Screening crystals that contain indium for a target refractive index

To find which of 11 crystals that contain indium reaches a refractive index of 2.25 within 0.05, candidates are calculated in turn with PBEsol in VASP.

Previous calculations supply the minimum direct gap of all candidates, as shown in the table below.

```
candidate	minimum direct gap (eV)
NaInBrCl (P4mm)	2.41
Ga3InO6 (R3)	2.25
YInO3 (P3m1)	1.98
YGaInN3 (P3m1)	1.40
InPS4 (I-4)	2.41
Al3InP4 (P-43m)	1.64
Sc3Al2InN6 (P31m)	2.44
Al3InO6 (R3)	3.77
ScInN2 (Pmm2)	1.38
Sc2AlInN4 (I-4m2)	1.50
CsInMo2O8 (P-3m1)	4.16
```

Previous work on crystals that contain indium indicates that a larger minimum direct gap usually accompanies a lower refractive index. This relation helps decide which candidate to try next. Starting with Ga3InO6, we obtain 2.14. The value is below the target. The next candidate therefore has a smaller minimum direct gap: YInO3, at 1.98 eV, gives 2.25. That value is close enough to the target of 2.25, so this crystal is the one sought.